Calculations with rSCAN in GPAW are used, one candidate at a time, to find which of 8 crystals that contain arsenic has a minimum direct gap of 1.816 eV to within 0.040 eV. Values of the volume per atom, known from earlier calculations, are collected below for all candidates.

| candidate | volume per atom (Å³) |
|---|---|
| Al2AsP (P-4m2) | 21.6 |
| Ca3SbAs (Pm-3m) | 32.9 |
| Ga2AsP (P-4m2) | 21.7 |
| GaAlAs2 (P3m1) | 22.9 |
| Al4AsP3 (Amm2) | 21.1 |
| In2AsP (P-4m2) | 26.9 |
| GaAs (zinc blende) | 22.9 |
| Al2Ga2AsP3 (Pm) | 21.1 |

For crystals that contain arsenic, earlier results indicate that a larger volume per atom usually comes with a smaller minimum direct gap. The search uses this as a guide. A first calculation for GaAlAs2 yields 1.189 eV. The result is too low, so the next candidate should have a smaller volume per atom: Al4AsP3, at 21.1 Å³, which gives 1.779 eV. Since the result is close enough to the target of 1.816 eV, this is the crystal sought, found after two runs.